A crystal with the wanted mean nearest-neighbour distance among crystals that contain cobalt

I search 11 crystals that contain cobalt for a mean nearest-neighbour distance of 2.3127 Å, within 0.0200 Å. Each candidate gets its own PET-OMat-S calculation in UPET 0.3.1.

For each candidate, the mean atomic mass is already known. The table gives it.

```
candidate,mean atomic mass (u)
Co3NiCu (Imm2),60
Ta2Co3Mo3 (Amm2),103
Mn3FeCo12 (P4/mmm),58
CoMo2S4 (C2/m),54
V2Co4SiGe3 (Amm2),58
Co6Pd2Si7Ge (Pm),52
LuCo3P2 (P6/mmm),69
LiCoPO4 (I-4),23
CoPdB2 (Pmn2_1),47
CoS (NiAs type),45
BaCoNiAs2 (I-4m2),81
```

Among crystals that contain cobalt, a higher mean atomic mass mostly goes with a larger mean nearest-neighbour distance, according to earlier results. That guides which candidate I try.

CoMo2S4 goes first, at 2.3466 Å. Too high, so I move to a lower mean atomic mass. Co6Pd2Si7Ge has 52 u and comes out at 2.3076 Å. That is within the tolerance, so this is the crystal the search was for.